The formation energy of crystals of space group P-31c and the search for a target value

Sought: a crystal among 8 crystals of space group P-31c with a formation energy of −0.53 eV/atom, to within 0.10 eV/atom. Calculations use SevenNet-0 in SevenNet 0.13.0, one candidate after another.

The following values of volume per atom for the candidates come from earlier calculations.

\begin{tabular}{lr}
\hline
candidate & volume per atom (Å³) \\
\hline
CaLiAlF6 & 12.1 \\
Ge6O & 17.4 \\
LiZnAlF6 & 10.5 \\
Ag5HgSbO6 & 15.1 \\
Cu5HgSbO6 & 12.6 \\
Au5HgSbO6 & 15.4 \\
SrLiAlF6 & 13.3 \\
Sn6O & 23.5 \\
\hline
\end{tabular}

Earlier results for crystals of space group P-31c show that those with a larger volume per atom mostly have a higher formation energy, and this guides the choice.

The first candidate is SrLiAlF6, and its formation energy comes out as −3.56 eV/atom.

Since the value is too low, Ge6O follows, with its larger volume per atom of 17.4 Å³. The result is 0.08 eV/atom.

By a straight line through the last two results, the target lies at a volume per atom of roughly 16.7 Å³. Next is Au5HgSbO6 (15.4 Å³), with a result of −0.33 eV/atom.

A straight line through the last two results puts the target at a volume per atom of about 14.4 Å³. Of those left, Ag5HgSbO6 comes nearest (15.1 Å³), and it gives −0.52 eV/atom.

It is therefore the crystal that was sought, and no further candidates need checking.